To find, among 10 crystals of space group P-6m2, the one with a shear modulus of 32.9 GPa, within 1.0 GPa, I calculated the candidates one by one using EAM in LAMMPS. For each candidate, the volume per atom is known from earlier calculations. Here they are:

```
candidate  volume per atom (Å³)
Co2AgPd                  13.736
CoCu2Ag                  13.318
CoNiPd                   12.577
Co2CuAg                  13.020
Co2NiPd                  12.184
Fe3Pd                    12.693
Co5Cu3                   11.437
Al7Ag                    16.958
Au3Pd                    16.474
Au2PdPt                  15.986
```

For crystals of space group P-6m2, earlier results show the volume per atom and shear modulus mostly move in opposite directions: where the volume per atom is larger, the shear modulus is mostly lower. That guided the choice. I started with Au2PdPt, whose shear modulus came out at 37.3 GPa. That is too high, so next I took a crystal with a larger volume per atom: Al7Ag, whose volume per atom is 16.958 Å³. It gave 25.8 GPa. A straight line through the last two results puts the target at a volume per atom of about 16.358 Å³. Of the crystals left, Au3Pd comes nearest, at 16.474 Å³, and it gave 32.3 GPa. That matches 32.9 GPa, so this crystal is the one the search was after.